The task is to identify which of 9 films with (100) faces that contain oxygen reaches an electron affinity of 2.70 eV within 0.20 eV. Calculations with PBE in VASP treat one candidate at a time.

Earlier calculations provide the mean nearest-neighbour distance for all candidates. These values are collected below.

| candidate | crystal structure | film | mean nearest-neighbour distance (Å) |
|---|---|---|---|
| Mg3ZnO4(100) | I4/mmm | 4.3 Å | 2.1213 |
| SnO2(100) | I4/m | 10.8 Å | 2.0623 |
| LaTi2TaO8(100) | I-4m2 | 7.1 Å | 1.8769 |
| NbGaO4(100) | Cmmm | 9.8 Å | 1.9150 |
| Ga2O3(100) | C2/m | 12.1 Å | 1.8885 |
| YCrO3(100) | Pnma | 8.4 Å | 1.9978 |
| Na2La2Sb2O(100) | Imm2 | 4.7 Å | 2.6632 |
| Sr4Bi2O(100) | I4/mmm | 10.1 Å | 2.8882 |
| CuBiTeO(100) | P4/nmm | 8.1 Å | 2.3542 |

Among films with (100) faces that contain oxygen, a larger mean nearest-neighbour distance mostly goes with a smaller value of electron affinity, according to earlier results. The search makes use of this.

1. The calculation for LaTi2TaO8(100), taken first, yields 3.70 eV.
2. The result lies above the target. The search therefore moves to SnO2(100), whose mean nearest-neighbour distance is larger at 2.0623 Å, and obtains 6.55 eV.
3. The result for SnO2(100) moved away from the target, against the rule of thumb, so the mean nearest-neighbour distance does not account for everything. The search continues. Because the result is too high, Sr4Bi2O(100) is calculated next. Its mean nearest-neighbour distance of 2.8882 Å is larger, and it yields 2.61 eV.

With this result the search for a crystal matching 2.70 eV is complete.